To find the thickness of a film with (001) faces at which the mean nearest-neighbour distance of HfC (rock salt) comes to 2.257 Å, give or take 0.002 Å, I did a series of PBEsol runs in VASP 6.6.1. The only settings available for runs are 4.6, 9.2, 13.8 and 18.4 Å.

First run: 4.6 Å, result 2.195 Å. The next run uses 13.8 Å and gives 2.258 Å. I chose it because the first run, made at the extreme setting, gave a result that was too low, so only settings on one side were left. That is close enough to 2.257 Å, so I ended the search here.